# Share of Sr replaced by Ba needed to reach a target maximum gap near the Fermi level in SrO2 (Cmcm)

We look for the share of Sr replaced by Ba at which the maximum gap near the Fermi level of SrO2 (Cmcm) equals 4.343 eV, allowing a tolerance of 0.005 eV. The answer comes from calculations with HSE06 in the unnamed plane-wave code. Calculations are available only at the following settings: 0, 6.25, 12.5 and 25 %.

At 12.5 %, the starting point, the result is 4.399 eV. Too high so far. A second point is needed to see the direction, and the run at 0 % gives 4.449 eV. The last two results, joined by a straight line, reach the target at about 26.5 %. Taking the nearest available setting, 25 %, gives 4.345 eV. That result is close enough to the target of 4.343 eV, and no further runs are needed.